I looked for a crystal among 11 crystals of three elements with an effective electron mass of 0.61 mₑ, within 0.04 mₑ, calculating the effective electron mass for one candidate at a time with r2SCAN+rVV10 in the unnamed plane-wave code.

The table below gives the band gap of every candidate, taken from earlier calculations.

```
candidate  structure  band gap (eV)
Mg3Sn5O8        P4mm           1.25
InPO4       I4_1/amd           4.04
ScGa3C3     P6_3/mmc           0.60
MgSn3O4         Amm2           1.10
ZrSi3S8        P-3m1           0.52
Zn3Sn5O8        P4mm           1.29
ZnSn3O4         Amm2           0.91
ZnCd2O3       Cmc2_1           0.30
ScIn3C3     P6_3/mmc           0.63
GeSnS3        P2_1/c           1.63
ThPbBr6        P-31c           3.52
```

To choose among the candidates, I relied on earlier results for crystals of three elements: in these, the effective electron mass is mostly larger where the band gap is larger.

The first candidate is ScGa3C3, whose effective electron mass comes out as 0.48 mₑ.

Because this is too low, I picked ZnSn3O4 next, with a larger band gap (0.91 eV). The calculation yields 0.34 mₑ.

Against the rule of thumb, ZnSn3O4 moved the result away from the target. The band gap evidently does not determine the outcome alone, and the search continued. To raise the result, I turned to GeSnS3, which has a larger band gap of 1.63 eV. Its result is 1.05 mₑ.

A straight line through the last two results puts the target at a band gap of about 1.18 eV. Of the remaining candidates, Mg3Sn5O8 comes nearest (1.25 eV), and it gives 0.58 mₑ.

The search therefore ends here, with this crystal as the one sought.